## Pressure as a means to set the product of resistivity and mean free path of YC2 (I4/mmm)

This section finds the pressure at which YC2 (I4/mmm) has a product of resistivity and mean free path of 9.81 ×10⁻¹⁶ Ω m², within 0.03 ×10⁻¹⁶ Ω m². The runs use PBEsol in the unnamed plane-wave code. The available runs are limited to 0, 3, 6 and 12 GPa.

The search starts at 0 GPa. This gives 10.10 ×10⁻¹⁶ Ω m².

Too high a result at the end of the range leaves only one direction open. The first run gave such a result. The next run therefore uses 6 GPa. It yields 9.79 ×10⁻¹⁶ Ω m². This meets the target of 9.81 ×10⁻¹⁶ Ω m² within the tolerance. The search is complete.